Finding the strain along [100] under uniaxial stress that gives Al2GaAs3 (Imm2) a chosen mean nearest-neighbour distance

This section finds the strain along [100] under uniaxial stress at which the mean nearest-neighbour distance of Al2GaAs3 (Imm2) comes to 2.4316 Å, within 0.0010 Å, using calculations with LDA in VASP 6.6.1. Calculations are available only at -3.6, -2.4, -1.2 and 0 %.

The first run, at 0 %, gives 2.4370 Å.

The value found up to this point is too high. Stretching a crystal usually moves its atoms apart, so the search moves to -1.2 %, where the result is 2.4312 Å.

That is close enough to the target of 2.4316 Å, and the search stops here.